In this exercise we search among 14 crystals of space group C2/m that contain gallium for one whose density is 5.038 g/cm³ within 0.200 g/cm³. Each candidate is calculated in turn with PBE in VASP 6.6.1.

For each candidate we already know the mean atomic mass, as shown in the following table.

```
candidate   mean atomic mass (u)
Ga4SnO8                     40.4
GaAuS2                      82.7
GaAuSe2                    106.2
Ga4Ni3                      65.0
CaGa4                       63.8
Al2Ga2SiO8                  26.9
GaAlSb2                     85.1
ScTi4TaGa8                  69.7
Sc2Al2GaN5                  28.4
Al3Ga                       37.7
GaIn5Sb6                   114.5
GaAuTe2                    130.5
Sc5Ga2N7                    33.0
Na8NbGaO8                   26.4
```

The search is guided by a trend seen in earlier results for crystals of space group C2/m that contain gallium. In these, the ones with a higher mean atomic mass mostly have a higher density as well.

The first candidate is Al3Ga, and its density comes out as 3.703 g/cm³. The value lies below the target, so the next candidate should have a higher mean atomic mass. We take CaGa4, with 63.8 u, and obtain 5.112 g/cm³. We have therefore found the crystal we were looking for, after two runs in total.